We require the pressure that brings the band gap of PF3 (P6_3) to 10.385 eV (tolerance 0.030 eV). Runs were made with VASP at the DD-r2SCANH level. Structural relaxation was carried out separately, with rev-vdW-DF2, prior to these calculations. Only the settings 0, 1, 2, 3 and 4 GPa are available for calculation.

The first run, at 0 GPa, gives 10.755 eV. Because the first setting was at the edge of the range and its value was too high, the remaining settings all lie in one direction. 2 GPa follows and returns 10.378 eV. This meets the target of 10.385 eV within tolerance. The search is complete after two runs.